A search among point defects in crystals that contain oxygen for a chosen change in volume per atom

We looked for a crystal with a change in volume per atom of -0.80 %, within 0.20 %, among 12 point defects in crystals that contain oxygen. Each candidate was calculated in turn with MACE-MPA-0+D3(BJ) in MACE. Earlier calculations had already given the distance to the site's neighbours for every candidate. These values are collected below.

| candidate | crystal structure | defect | mean distance to neighbours (Å) |
|---|---|---|---|
| HgO | Pnma | Ga-doped, cell of 32 atoms | 1.8727 |
| Mg2CdO3 | C2/m | 16.7% P | 2.6518 |
| ScGaIn2O6 | R3 | Cd-doped, cell of 40 atoms | 2.2645 |
| VAsO5 | Pmn2_1 | Mo-doped, cell of 28 atoms | 1.9189 |
| NbI2O | C2 | 25% Ta | 1.9478 |
| NbCuO3 | R-3c | Zr-doped, cell of 40 atoms | 2.1214 |
| GeSnO4 | Cmmm | F-doped, cell of 24 atoms | 2.1503 |
| Al4SiO8 | C2/m | 6.25% N | 1.9123 |
| ScAlIn2O6 | R3 | 25% Ge | 1.9959 |
| AlInO3 | R32 | S-doped, cell of 40 atoms | 2.2726 |
| Sr3Ti2O7 | I4/mmm | La-doped, cell of 24 atoms | 2.7363 |
| HfO2 | I4_1/amd | Nb-doped, −0.5% biaxial strain in the (001) plane, cell of 30 atoms | 2.0242 |

In choosing among the candidates, use was made of earlier results for point defects in crystals that contain oxygen: those with a larger distance to the site's neighbours had mostly shown a larger change in volume per atom. The first crystal calculated was ScAlIn2O6 with 25% Ge. Its change in volume per atom came out at -4.06 %. Since the result was too low, the search moved to Zr-doped NbCuO3, a crystal with a larger distance to the site's neighbours of 2.1214 Å. Its value was 0.76 %. A straight line through the two most recent results met the target at a distance to the site's neighbours of about 2.0808 Å. Since Nb-doped HfO2 came nearest with 2.0242 Å, it was taken next and gave -0.87 %. With this, the crystal in question had been found, and the search concluded.